# Selection among crystals that contain niobium by volume per atom

Which of 9 crystals that contain niobium has a volume per atom of 11.09 Å³, within 0.40 Å³, is determined by calculating the volume per atom of one candidate at a time with PET-OMat-S in UPET 0.3.1. For each candidate, the mean atomic mass is known in advance. The values are as follows.

| candidate | structure | mean atomic mass (u) |
|---|---|---|
| NbTeO | Cmmm | 78.83 |
| Ta2NbCrP4 | Pmm2 | 78.84 |
| Nb2PtIrMo4 | Pm | 119.61 |
| NbV4MoC6 | P-6m2 | 38.72 |
| Ti2TaNbRu4 | P4/mmm | 96.73 |
| SrNbO3 | cubic perovskite | 45.70 |
| Nb3Ru3CN5 | P4mm | 55.33 |
| TaNbV2Se8 | P-1 | 83.96 |
| Nb2BiAsS4 | P-3m1 | 74.74 |

For crystals that contain niobium, earlier results indicate that the volume per atom is mostly larger where the mean atomic mass is higher. This trend is used to select the next candidate. For the first candidate, Nb2BiAsS4, the volume per atom comes out as 20.88 Å³. With the value too high, the next choice is NbV4MoC6, whose mean atomic mass of 38.72 u is lower. The calculation gives 9.84 Å³. Joining the two latest results by a straight line gives a mean atomic mass of roughly 42.80 u for the target. Among those left, SrNbO3, with 45.70 u, lies nearest. Its result is 13.68 Å³. The search concludes with no crystal identified. By the guiding rule and the values obtained in three runs, the mean atomic mass of the wanted crystal should lie between 38.72 u and 45.70 u. Among the candidates not yet tried, none has a mean atomic mass in that range. Of the results, NbV4MoC6 came closest, at 9.84 Å³.